Search among 11 crystals of space group Cm for a longitudinal speed of sound of 3.594 km/s, tolerance 0.200 km/s. Method: PET-OMAD-S in UPET, one candidate per run. The candidates and their mean nearest-neighbour distance, as found in earlier calculations, are as follows.

```
candidate      mean nearest-neighbour distance (Å)
HfSi5Ge5C                                    2.242
Ga3In3SbAs2P3                                2.474
AlGaInAs3                                    2.481
Zr2HfN3                                      2.250
Si4GeSn2C5                                   1.993
Al5InSb5As                                   2.613
In2CdSnSb4                                   2.801
ZnHg3Te2Se2                                  2.609
Al2Ga3InN6                                   1.929
Ga3In3Sb2AsP3                                2.482
TiSn3Se4S4                                   2.538
```

For crystals of space group Cm, earlier results show a trend: those with a larger mean nearest-neighbour distance mostly have a lower longitudinal speed of sound. The search uses this.

First candidate: AlGaInAs3. Its longitudinal speed of sound is 4.525 km/s.

The result is above target. We move to a larger mean nearest-neighbour distance and pick Al5InSb5As (2.613 Å). Result: 4.375 km/s.

Too high, so we look for a larger mean nearest-neighbour distance. In2CdSnSb4 has 2.801 Å. It gives 3.493 km/s.

The target was 3.594 km/s. This crystal meets it, so the search stops.